The target is a density of 8.342 g/cm³ ± 0.005 g/cm³ for CuSn (NiAs type). The share of Cu replaced by Ag is varied and each setting is evaluated with PBEsol in the unnamed plane-wave code. Calculations are available only at the following settings: 0, 33.3, 66.7, 83.3 and 100 %.

The first setting, 100 %, yields 8.368 g/cm³.

An extreme setting was tried first. Its result was too high, which leaves only the settings on one side of it. Of these, 66.7 % is run next and gives 8.322 g/cm³.

A linear fit to the two most recent results places the target near 81 %. At 83.3 %, the nearest setting available, the result is 8.344 g/cm³.

The target of 8.342 g/cm³ is thus reached within tolerance after three runs.